At what biaxial strain in the (001) plane does the volume per atom of HfP2S6 (Fdd2) reach 27.083 Å³, to within 0.040 Å³? Calculations with PBEsol in VASP 6.6.1 answer the question. Any answer has to come from a short list, since runs are available at -1, -0.5, 0, +0.5 and +1 % and nowhere in between.

The opening run is made at -1 % and returns 26.639 Å³. Because stretching a crystal usually gives it more volume, a value that is too low points towards 0 %. Running that setting yields 27.065 Å³. Close enough to the target of 27.083 Å³, that result ends the search.